For AlGaIn2Sb4 (Pmm2), the task is to find the share of Sb replaced by As at which the lattice parameter b comes to 8.5623 Å, give or take 0.0300 Å. The runs were done with PBE+D3(BJ) in SIESTA. Since the calculations can only be done at 0, 25, 62.5, 87.5 and 100 %, the question really comes down to which of these settings gets closest.

Starting at 87.5 %, the value is 8.4392 Å. Since the result falls short and one run says nothing about the direction, the next step is simply a test at 100 %. That gives 8.3680 Å. The last two points, joined by a straight line, hit the target at about 66 %. The nearest setting to that is 62.5 %, which comes out at 8.5709 Å. That is within the tolerance, so the search stops here.